# Band gap screening of crystals that contain silicon against a target value

This section searches 10 crystals that contain silicon for one with a band gap of 5.096 eV within 0.200 eV. Each candidate's band gap is calculated in turn with r2SCAN+D3(BJ)-ATM, using the unnamed plane-wave code.

The candidates and their formation energy, as obtained in earlier calculations, are tabulated below.

| candidate | structure | formation energy (eV/atom) |
|---|---|---|
| Mg4SiSnO8 | F-43m | -2.759 |
| ZrTi2Ta2Si5 | R3m | -0.371 |
| In2SiGeO7 | Cm | -2.196 |
| TaSiC2 | P3m1 | -0.109 |
| Pt8SiGe3 | P4/mmm | -0.516 |
| WSi3O8 | Immm | -2.502 |
| Sc2SiGeO7 | Cm | -3.131 |
| TiSiO4 | P-42_1m | -3.056 |
| SiGe4Sn | P3m1 | 0.065 |
| Zr2SiGeO8 | I-4m2 | -3.127 |

Among crystals that contain silicon, a higher formation energy has mostly gone with a smaller band gap in earlier results. This trend is used to choose which candidate to try.

First to be calculated is Pt8SiGe3, with a band gap of 0.000 eV. The value falls short of the target, so the next candidate should have a lower formation energy. Sc2SiGeO7, at -3.131 eV/atom, gives 5.069 eV. This is the crystal that was sought, and the search ends here.